This search looks for a transverse speed of sound of 2.93 km/s, within 0.06 km/s, among 11 crystals that contain gallium. Each candidate is calculated in turn, using PBEsol in VASP.

The following table gives the known volume per atom of the candidates. All values are from earlier calculations.

```
candidate,volume per atom (Å³)
Al2Ga4Sb3As3 (P3m1),25.71
Al2GaAs2P (P3m1),22.00
Al3Ga3Sb2As3P (Cm),24.18
Al2GaIn3N6 (P3m1),13.07
Ga2BP3 (I-4m2),16.96
Ga2Ag2TeSe3 (Fmm2),25.60
AlGaSbP (Pmm2),24.34
Ga2S3 (Cc),21.23
Sc2AlGaO6 (P-6m2),10.67
AlGaIn2O6 (R-3),10.53
Y2GaN3 (I4/mmm),13.07
```

The choice follows a trend seen in earlier results for crystals that contain gallium. When the volume per atom is larger, the transverse speed of sound is mostly lower. The search begins with Al2GaAs2P, which gives 3.34 km/s. Too high. We pick a candidate with a larger volume per atom, Ga2Ag2TeSe3 (25.60 Å³). The result is 1.73 km/s. Linear estimate: a volume per atom of about 22.92 Å³. Nearest remaining candidate: Al3Ga3Sb2As3P (24.18 Å³). Result: 2.90 km/s. The search is complete. This is the crystal it was looking for.